At which biaxial strain in its plane does the film height of Bi2Te2Se (single layer) reach 7.06 Å, within 0.02 Å? Calculations with PET-OMat-S+D3(BJ) in UPET answer this. The available settings are -2, -1, 0, +1 and +2 %, and no others can be run.

The first setting is 0 %, and it gives 7.22 Å. The value is too high. With only one run the direction is unknown, so the next run is at -2 %. It gives 7.39 Å. A linear estimate from the last two runs points to about +1.9 %. The closest setting on offer is +2 %. It gives 7.06 Å. That meets the target within the tolerance, so the search finishes with three runs.